We looked for a crystal among 14 crystals that contain aluminium whose effective hole mass is 0.323 mₑ, with a tolerance of 0.020 mₑ. Each candidate was calculated in turn with r2SCAN in VASP. We start from the minimum direct gaps of the candidates, which were calculated before:

```
candidate	structure	minimum direct gap (eV)
Al7Sb2As5	R3m	1.1
AlGa4As4P	Imm2	1.4
Al2Ga2SbP3	Amm2	0.5
Al3Ga3Sb5As	P3m1	0.4
Al2B3Sb5	C2	1.5
Sc2AlN3	Immm	2.0
AlGa3InP5	R3m	1.6
AlB3N4	P-43m	4.2
Sc2AlInN4	C2/m	2.2
NaAlHg2S4	I-42m	1.5
Al5In2As6P	Cm	1.7
LuScAl2S6	P2_1/c	1.5
Al4InSb5	Cm	1.5
Al2GaInP4	Pm	1.8
```

Our choice was guided by earlier results for crystals that contain aluminium, where those with a larger minimum direct gap mostly also have a larger effective hole mass.

The first candidate is Sc2AlInN4, and its effective hole mass comes out as 0.656 mₑ. This is too high, so next we tried a crystal with a smaller minimum direct gap: Al2Ga2SbP3, whose minimum direct gap is 0.5 eV. It gives 0.215 mₑ. From a straight line through the last two results, the target lies at a minimum direct gap of about 0.9 eV. The nearest candidate left is Al7Sb2As5, with 1.1 eV, giving 0.308 mₑ. That is close enough, so this is the one.